The density of LaYAl2O6 (I-42m) as a function of share of Al replaced by Sc

At which share of Al replaced by Sc does the density of LaYAl2O6 (I-42m) reach 5.664 g/cm³, within 0.030 g/cm³? We answered this with calculations using MACE-MPA-0 in MACE. Calculations are available only at 0, 25, 50, 75 and 100 %, so the answer is limited to these settings.

We started at 0 %, which gives 5.812 g/cm³. With the first run at an extreme setting giving too high a value, there was only one way to go, and 50 % was run next, giving 5.537 g/cm³. From a straight line through the two latest points, the target should lie at about 27 %. The closest setting, 25 %, gives 5.668 g/cm³. This is within the tolerance, which ends the search after three runs.